The electron affinity of films that contain scandium: looking for a target value

Out of 12 films that contain scandium, I looked for one with an electron affinity of 2.6 eV, within 0.1 eV. Each candidate was calculated in turn using PBEsol in VASP.

The mean nearest-neighbour distance of each candidate is already known from earlier calculations and is listed in the table below.

```
candidate         crystal structure                    film  mean nearest-neighbour distance (Å)
ScAlIn2N4(110)                    –  9 Å, Al at the surface                                 2.16
Sc3AlInN5(110)                 I4mm                   8.9 Å                                 2.11
LiScTe4(001)                 P2_1/c                  10.4 Å                                 2.79
CaSc2ZrO6(010)               P2_1/c                   5.1 Å                                 1.98
ScCuS2(11-20)                  P3m1                   5.6 Å                                 2.28
Sc2TiSiO7(010)                   Cm                   8.7 Å                                 1.77
ScAl2InN4(11-20)               P3m1                   5.0 Å                                 1.90
ScGaN2(11-20)                  P3m1                   8.4 Å                                 1.94
MgScGa(110)                       –  9 Å, Sc at the surface                                 2.73
ScAl2N3(10-10)                    –  8 Å, Sc at the surface                                 1.90
YSc4N5(100)                    C2/m                   9.3 Å                                 2.09
Sc3AlN4(010)                   C2/m                   4.6 Å                                 2.01
```

In earlier results for films that contain scandium, the mean nearest-neighbour distance and the electron affinity mostly rise together, with a larger mean nearest-neighbour distance going with a larger electron affinity, and this guided the choice. The first candidate is Sc3AlN4(010), and its electron affinity comes out as 3.3 eV. The value is above the target, so the next candidate has a smaller mean nearest-neighbour distance. This is Sc2TiSiO7(010) (1.77 Å), which gives 2.5 eV. This lies close enough to the target of 2.6 eV, so the search ended with this crystal after two runs.